Screening bismuth-doped crystals for a chosen substitution energy

Which of 14 bismuth-doped crystals has a substitution energy of 8.318 eV, within 0.300 eV? We calculate the substitution energy one candidate at a time with r2SCAN in the unnamed code. We already have the distance to the site's neighbours of every candidate from earlier calculations. The table shows them.

| candidate | crystal structure | defect | mean distance to neighbours (Å) |
|---|---|---|---|
| Ta2O5 | C2/c | Bi-doped, cell of 28 atoms | 2.0875 |
| Y2CdS4 | spinel | Bi-doped, cell of 28 atoms | 2.6972 |
| Ga2Se3 | Cc | Bi-doped, cell of 50 atoms | 2.7054 |
| AgCSN | Pnnm | Bi-doped, cell of 32 atoms | 2.2314 |
| Mg3Zn2O5 | I4/mmm | Bi-doped, cell of 50 atoms | 2.3142 |
| Si | Ia-3 | Bi-doped, cell of 64 atoms | 2.6817 |
| Sr2As | I4/mmm | Bi-doped, cell of 30 atoms | 3.4912 |
| ZnTe | wurtzite | Bi-doped, cell of 36 atoms | 3.0520 |
| LaAlO3 | R-3c | Bi-doped, cell of 40 atoms | 2.2281 |
| Ta3Nb5N8 | Pm | Bi-doped, cell of 32 atoms | 2.4095 |
| ZrTiP2Cl2 | – | Bi-doped, sheet, cell of 36 atoms | 2.9458 |
| RhSn2 | I4/mcm | Bi-doped, cell of 24 atoms | 3.2732 |
| TiTaCN | R3m | Bi-doped, cell of 52 atoms | 2.3290 |
| SrCaTi2O6 | I-42m | Bi-doped, cell of 40 atoms | 2.5571 |

We use a trend from earlier results for bismuth-doped crystals: where the distance to the site's neighbours is larger, the substitution energy is mostly lower.

We calculate Bi-doped ZrTiP2Cl2 first and get 3.002 eV.

The value is below the target. We move to a smaller distance to the site's neighbours and try Bi-doped AgCSN (2.2314 Å), which gives 2.087 eV.

This breaks the rule of thumb: Bi-doped AgCSN lands further from the target. The distance to the site's neighbours is only a rough guide. The search goes on. Since the result is too low, the next candidate has a smaller distance to the site's neighbours: Bi-doped Ta2O5, at 2.0875 Å, giving 8.332 eV.

That is the crystal we were after. The search ends.